## Candidates among crystals of space group I4/mmm with a prescribed volume per atom

Among 10 crystals of space group I4/mmm, one with a volume per atom of 24.7 Å³, within 0.7 Å³, was searched for by calculating candidates one by one with PBE in VASP. Each candidate's mean atomic mass, known in advance, appears in the table below.

\begin{tabular}{lr}
\hline
candidate & mean atomic mass (u) \\
\hline
Si4Ge & 37.0 \\
CoBr4 & 75.7 \\
Lu & 175.0 \\
GaP2 & 43.9 \\
Al4Ni & 33.3 \\
Li3B4 & 9.2 \\
Tl2Ru & 169.9 \\
InCo2 & 77.6 \\
InW2 & 160.8 \\
HfO3 & 56.6 \\
\hline
\end{tabular}

Earlier results for crystals of space group I4/mmm show that those with a higher mean atomic mass mostly have a larger volume per atom, and this trend guided the choice of candidates.

With Lu as the first candidate, the volume per atom is 28.8 Å³.

With the value above the target, we turned to InW2, whose mean atomic mass is lower at 160.8 u, giving 17.8 Å³.

Assuming a linear relation between the last two points, the target corresponds to a mean atomic mass of roughly 169.7 u. Among the candidates left, Tl2Ru is closest at 169.9 u, and it yields 22.1 Å³.

With the results in hand and the search rule applied, the wanted crystal is expected to have a mean atomic mass between 169.9 u and 175.0 u. Among the candidates not yet tried, none lies in that range, and the search therefore ends here. The closest value was found for Tl2Ru, namely 22.1 Å³.